## Finding the biaxial strain in the (0001) plane that gives TiSnSe2S2 (P3m1) its wanted mean nearest-neighbour distance

Calculations with rVV10 in the unnamed code tell us at which biaxial strain in the (0001) plane the mean nearest-neighbour distance of TiSnSe2S2 (P3m1) equals 2.5870 Å within 0.0010 Å. The available runs use -1, -0.5, 0, +0.5 and +1 %, and nothing lies in between.

The first run, at −0.5 %, gives 2.5824 Å. At this point the value is too low. The next run uses 0 %, because stretching a crystal usually moves its atoms apart, and it gives 2.5871 Å. This meets the target of 2.5870 Å within the tolerance, after two runs in total.